### Screening crystals of space group Pnnm for a target density

The target is a density of 8.28 g/cm³ within 0.10 g/cm³. Candidates are 8 crystals of space group Pnnm, calculated successively with r2SCAN+rVV10 in VASP.

The mean atomic mass, already known, is listed for each candidate:

```
candidate  mean atomic mass (u)
FeTe2                       104
RuAs2                        84
RuSb2                       115
RuP2                         54
FeSe2                        71
Mg2C3                        17
PbO2                         80
RuSe2                        86
```

Earlier results for crystals of space group Pnnm show that a higher mean atomic mass mostly goes with a higher density, which guides the choice.

First, RuSb2 is calculated: 8.94 g/cm³. The value is too high. RuSe2, with a lower mean atomic mass (86 u), gives 7.84 g/cm³. A straight line through the last two results puts the target at a mean atomic mass of about 98 u. Of the remaining candidates, FeTe2 (104 u) comes nearest and gives 8.22 g/cm³. This is the crystal sought, found after three runs.